**Setting the elastic constant C11 of ZrC (rock salt) through the choice of pressure**

The task is to find the pressure that puts the elastic constant C11 of ZrC (rock salt) at 551.79 GPa, with a tolerance of 3.00 GPa. We calculate with PBEsol, using VASP 6.6.1. The available settings are 0, 1.5, 3 and 6 GPa. There are no runs at any other setting.

First run, at 0 GPa: 499.61 GPa. We started at one end of the settings and landed too low. So the search continues on the only side left, with 3 GPa, giving 525.87 GPa. A linear estimate from the last two runs gives about 6.0 GPa. The closest available setting is 6 GPa, and it gives 551.56 GPa. That meets the target of 551.79 GPa within the tolerance, which ends the search.

Written out in one place, the runs above in the order they were made:

\begin{tabular}{lr}
\hline
pressure (GPa) & C11 (GPa) \\
\hline
0 & 499.61 \\
3 & 525.87 \\
6 & 551.56 \\
\hline
\end{tabular}